**Fermi velocity of ReMo2 (Fmmm) as a function of biaxial strain in the (001) plane**

Runs with LDA (VWN) in FLEUR MaX-R8.1 are used to find the biaxial strain in the (001) plane at which ReMo2 (Fmmm) reaches a Fermi velocity of 6.610 ×10⁵ m/s. A deviation of up to 0.010 ×10⁵ m/s is accepted. The crystal structures were relaxed beforehand with PBEsol. The runs are limited to -2, -1, 0, +1 and +2 %.

A run at 0 % comes first. It gives 6.562 ×10⁵ m/s. The value is below the target. The direction is not yet known, so a second run follows at +2 %. It gives 6.386 ×10⁵ m/s. A linear estimate from the last two runs points to about -0.5 %. We run at -1 %, the closest setting available. The result is 6.616 ×10⁵ m/s. This is within the tolerance of the target, 6.610 ×10⁵ m/s. The search ends here, after three runs.